## Locating the thickness of a film with (11-20) faces at which Zn2SeS (P3m1) reaches a set electron affinity

The task is to find the thickness of a film with (11-20) faces that puts the electron affinity of Zn2SeS (P3m1) at 3.69 eV, with a tolerance of 0.03 eV. We calculate with PBE, using GPAW. The available settings are 3.9, 5.9, 7.9 and 9.9 Å. There are no runs at any other setting.

The first calculation, at 3.9 Å, yields 3.27 eV. We started at one end of the settings and landed too low. So the search continues on the only side left, with 7.9 Å, giving 3.69 eV. That meets the target of 3.69 eV within the tolerance, which ends the search.